VSiC2 (P3m1): which biaxial strain in the (0001) plane gave the mean nearest-neighbour distance we were after

What we set out to find was the biaxial strain in the (0001) plane that brought the mean nearest-neighbour distance of VSiC2 (P3m1) to 1.889 Å within 0.001 Å, using PET-OMAD-S calculations in UPET. Only the settings -1.6, -0.8, 0, +0.8 and +1.6 % are admissible for the calculations.

To begin with we ran at +0.8 %, and the result was 1.906 Å. Since stretching a crystal usually moves its atoms apart, and our value was too high, we went to −0.8 % next. It came out at 1.895 Å. Joining the last two results with a straight line pointed to about −1.67 % for the target. The run at −1.6 %, the nearest available setting, gave 1.888 Å. That fell inside the tolerance, and we were done after three runs.